**Finding the biaxial strain in the (001) plane that gives ZnO (zinc blende) a chosen mean nearest-neighbour distance**

We want to know at which biaxial strain in the (001) plane the mean nearest-neighbour distance of ZnO (zinc blende) comes to 1.964 Å, allowing a deviation of 0.001 Å. Calculations with WC in GPAW give the answer. You may choose only among -2, -1, 0, +1 and +2 %, since no other settings can be run.

A first calculation at 0 % yields 1.970 Å.
At this point the value is too high. It is known that stretching a crystal usually moves its atoms apart, so the search moves to -2 %. The result there is 1.964 Å.
This is within the tolerance, so the search ends after two runs.